Screening germanium-doped crystals for a specified maximum gap near the Fermi level

Which of these 14 germanium-doped crystals reaches a maximum gap near the Fermi level of 1.13 eV, within 0.10 eV? Candidates are calculated singly with r2SCAN in the unnamed code.

Start from distance to the site's neighbours, known for each candidate from earlier calculations.

```
candidate	crystal structure	defect	mean distance to neighbours (Å)
Al7GaP8	Pm	Ge-doped, cell of 32 atoms	2.439
LuVO4	I4_1/a	Ge-doped, cell of 24 atoms	1.768
La3Au3Bi4	I-43d	Ge-doped, cell of 40 atoms	2.660
Sn3N4	P6_3/m	Ge-doped, cell of 28 atoms	2.388
Sc3InN4	C2/m	Ge-doped, cell of 32 atoms	2.137
Al3In4Sb7	Cm	Ge-doped, cell of 42 atoms	2.613
Sr3SiO	Imma	Ge-doped, cell of 40 atoms	3.577
LaNbO4	I4_1/a	Ge-doped, cell of 48 atoms	1.778
Al2In3SbAs4	Cm	Ge-doped, cell of 30 atoms	2.545
MnCN2	R-3m	Ge-doped, cell of 32 atoms	1.785
GaN	wurtzite	Ge-doped, cell of 36 atoms	1.898
Al2Ga2AsP3	Cm	Ge-doped, cell of 32 atoms	2.427
MgSiP2	I-42d	Ge-doped, cell of 40 atoms	2.362
Ga4AsP3	Amm2	Ge-doped, cell of 32 atoms	2.419
```

Guide: in earlier results for germanium-doped crystals, the maximum gap near the Fermi level is mostly smaller where the distance to the site's neighbours is larger. First, Ge-doped Al2In3SbAs4. Its maximum gap near the Fermi level comes out as 0.34 eV. Too low, so the next pick has a smaller distance to the site's neighbours: Ge-doped Sc3InN4, 2.137 Å, giving 1.17 eV. This is the crystal sought, found after two runs.